## Identifying, among point defects in crystals that contain tantalum, a crystal with the required change in volume per atom

To identify, among 13 point defects in crystals that contain tantalum, a crystal with a change in volume per atom of 3.623 % to within 0.300 %, PBE calculations in SIESTA 5.4.2 are carried out for one candidate after another. The distance to the site's neighbours of every candidate is already known from previous calculations. The values are as follows.

| candidate | crystal structure | defect | mean distance to neighbours (Å) |
|---|---|---|---|
| K2TaNbO6 | P4/mmm | 8.33% Cl | 2.4071 |
| TaSiC2 | P6_3mc | 12.5% Sb | 2.1644 |
| Ta2O5 | Cmmm | 20% F | 2.2222 |
| Ta3Al5 | Pmmm | 16.7% Zr, +1.2% biaxial strain in the (010) plane | 2.9017 |
| TaNbO5 | Pm | W-doped, cell of 28 atoms | 1.9596 |
| TaNb4N5 | Amm2 | 25% Zr | 2.3041 |
| TaN | WC type | 25% Hf, −2.4% biaxial strain in the (0001) plane | 2.2278 |
| TaNb | P4/nmm | 25% Hf | 2.9988 |
| TaMo | Cmmm | 25% Nb | 2.8201 |
| LiScTaS4 | P2/m | 12.5% Cl | 2.9550 |
| ZrTaCN | R3m | 25% Nb, +4.5% biaxial strain in the (0001) plane | 2.3090 |
| TaNb2N3 | R32 | C-doped, −1% biaxial strain in the (0001) plane, cell of 24 atoms | 2.2149 |
| Ti3TaSi4 | Pmmm | 8.33% Hf | 2.8665 |

Which candidate to try is decided with reference to point defects in crystals that contain tantalum, for which earlier work shows that a larger distance to the site's neighbours is mostly accompanied by a larger change in volume per atom. First in line is W-doped TaNbO5, with a calculated change in volume per atom of -0.529 %. This is too low, so a crystal with a larger distance to the site's neighbours is taken next: K2TaNbO6 with 8.33% Cl, whose distance to the site's neighbours is 2.4071 Å. It gives 6.496 %. A linear estimate places the target at a distance to the site's neighbours of about 2.2241 Å, and the remaining candidate nearest to it is Ta2O5 with 20% F, whose distance to the site's neighbours is 2.2222 Å. Its result is 3.699 %. The target of 3.623 % is matched to within the tolerance, and the search among the crystals stops here.